At which thickness of a film with (110) faces does the mean nearest-neighbour distance of CuIr (P4/mmm) reach 2.5154 Å, within 0.0040 Å? I answer this with PBEsol calculations in GPAW. I can only run the calculations at 3.8, 7.5, 11.3 and 15 Å, so the answer must be picked from these settings.

I start at 11.3 Å and get 2.5877 Å.

This is too high, and one run does not tell me which way to go. So I make a second run at 7.5 Å, which gives 2.5841 Å.

The last step went the right way but not far enough, so I go further, to 3.8 Å. This gives 2.5127 Å.

This is within the tolerance of the target, so I stop here after three runs.